Which of these 14 crystals that contain gallium has a band gap of 4.246 eV, within 0.100 eV? We calculate the band gap one candidate at a time with mTASK in VASP. All geometries come from an earlier relaxation with r2SCAN. Below is the mean atomic mass for every candidate, known before the search starts.

| candidate | structure | mean atomic mass (u) |
|---|---|---|
| VGa3O7 | R3m | 33.8 |
| AlGa2Sb2P | P3m1 | 73.5 |
| Ga2SeS2 | Imm2 | 56.5 |
| GaSb | R-3m | 95.7 |
| GaIn3Sb4 | Pmm2 | 112.7 |
| GaCu2AgSe4 | I-42m | 77.6 |
| AlGa2PN2 | P3m1 | 37.6 |
| GaSb | zinc blende | 95.7 |
| Al2GaAsP2 | I-4m2 | 43.4 |
| GaInCu2Se4 | I-4 | 78.4 |
| Ga2BiSb | P-4m2 | 117.5 |
| GaIn3As4 | Pmm2 | 89.2 |
| GaInO3 | R32 | 46.5 |
| Ga3Sb2P | Imm2 | 80.6 |

Previous calculations on crystals that contain gallium show a pattern: where the mean atomic mass is higher, the band gap is mostly smaller. This steers our choice.

1. The search opens with GaInO3. Its band gap is 3.331 eV.
2. The value is too low, so we went for VGa3O7, which has a lower mean atomic mass of 33.8 u. It gives 4.272 eV.

With 4.272 eV, VGa3O7 meets the target, and the search ends after two runs.